The question here is at which biaxial strain in the (0001) plane the strain normal to the plane of Mg4Te3Se (P3m1) reaches -0.8 %, within 0.1 %. We answer it with PBE calculations in VASP. The available settings are limited to -1, -0.5, +0.5 and +1 %.

The first calculation is done at -0.5 %. It comes out at 0.4 %.

Our current value is too high, and a crystal that is stretched in a plane usually gets thinner across it. The search therefore moves to +1 %, which gives -0.9 %.

That is within the tolerance, so the search ends here.